Of 15 crystals of space group Amm2, one with a mean nearest-neighbour distance of 2.2739 Å, within 0.0400 Å, is sought. Each candidate is calculated in turn with r2SCAN in the unnamed plane-wave code.

Candidates and their known mean atomic mass:

| candidate | mean atomic mass (u) |
|---|---|
| Sr2Ni2S5O | 46.89 |
| Sr4Al2PN | 56.18 |
| Zn4TeSe2S | 72.39 |
| Sr4Ga2PN | 66.86 |
| BaTi2PbO6 | 53.63 |
| VWO5 | 44.97 |
| HfTi3O8 | 37.51 |
| Sr4In2PN | 78.14 |
| Al2In2Sb3As | 90.48 |
| Zr3TiO8 | 37.46 |
| Ba2NbPbO6 | 67.08 |
| TaNb2VO10 | 41.26 |
| MgZnH3F | 18.62 |
| NbAlPb2O6 | 63.03 |
| HfTi2NbPb4O12 | 69.40 |

Trend for crystals of space group Amm2 from earlier results: higher mean atomic mass, mostly larger mean nearest-neighbour distance. The candidates are chosen accordingly.

Starting with Sr4In2PN, the mean nearest-neighbour distance comes out as 2.8365 Å. Above the target, so the choice moves to a lower mean atomic mass. Sr2Ni2S5O (46.89 u) gives 2.2977 Å. This crystal is the one sought, and the search ends.